Target density 4.66 g/cm³, tolerance 0.10 g/cm³, among 13 crystals that contain nitrogen. Calculations one candidate at a time, PET-MAD-S 1.6+D3(BJ) in UPET 0.3.1. The table gives the known mean atomic mass of each candidate.

```
candidate	structure	mean atomic mass (u)
LuBe2N2Cl	P-6m2	42.74
ScN	P6_3/mmc	29.48
YAlInN3	P3m1	45.45
ScGaN2	P4/mmm	35.67
Ga2PN	P3m1	46.11
HgH4C3NCl2	P-1	29.60
YSc5N6	C2/m	33.14
H10C14SNO	P2_1/c	8.90
HfGeN2O	Cc	59.03
NbNO	I4_1md	40.97
YSc2Al2N5	Imm2	30.28
YGa4InN6	Cm	47.22
Sc5GaN6	C2/m	31.55
```

The choice of candidate relies on earlier results for crystals that contain nitrogen, in which a higher mean atomic mass mostly came with a higher density.

First candidate: HgH4C3NCl2, with a density of 3.56 g/cm³.

A higher mean atomic mass should raise the result. Candidate NbNO (40.97 u) gives 5.26 g/cm³.

From a linear estimate the target lies at a mean atomic mass of about 36.96 u. ScGaN2, with 35.67 u, comes nearest of those left and gives 5.70 g/cm³.

The result for ScGaN2 moved away from the target, against the rule of thumb. The mean atomic mass is not all that counts. Since the value is above the target, YSc2Al2N5 follows, with its lower mean atomic mass of 30.28 u. It gives 4.65 g/cm³.

The target was 4.66 g/cm³, and this crystal meets it. Search stopped after four runs.